Goal: find the biaxial strain in the (0001) plane at which MgZnO2 (P3m1) has a volume per atom of 12.394 Å³ (±0.020 Å³). All runs used PBE in Quantum ESPRESSO. Runs are only available at -1.5, 0, +1.5 and +3 %.

At 0 % the result is 12.247 Å³. So far the result is too low. Because stretching a crystal usually gives it more volume, the setting moves to +1.5 %, which gives 12.408 Å³.

That meets the target of 12.394 Å³ within the tolerance, so no further runs are needed. An interpolation between the runs puts exactly 12.394 Å³ at about +1.37 %.